Which pressure gives AlRh (CsCl type) the wanted density

I looked for the pressure that gives AlRh (CsCl type) a density of 8.082 g/cm³, allowing 0.010 g/cm³ either way. The calculations use PBE in ABINIT. The available runs cover 0, 2.5, 5 and 7.5 GPa and nothing in between.

I start at 0 GPa and get 7.976 g/cm³.

At this point the value was too low, and it is known that pressure raises the density. Following that, I tried 5 GPa, which gave 8.173 g/cm³.

A straight line through the last two runs reaches the target at about 2.7 GPa. The nearest setting available is 2.5 GPa, which gives 8.077 g/cm³.

This lies close enough to the target of 8.082 g/cm³, and I stopped after three runs.